For HfS2 (CdI2 type), the goal is a transverse strain of −0.042 % within 0.005 %, and the strain along [0001] under uniaxial stress that gives it is sought through HSE06+D3 calculations in VASP 6.6.1. The available settings were limited to -2, -1, +1 and +2 %.

The search begins at −2 %, with a result of 0.062 %. So far the result is too high, and because a crystal that is stretched in one direction usually shrinks across it, the search moves to +1 %. There the calculation gives −0.022 %. Drawing a straight line through the last two results puts the target at about +1.7 %. Of the available settings, +2 % is nearest, and it gives −0.041 %. That result lies close enough to −0.042 %, so no further run is needed.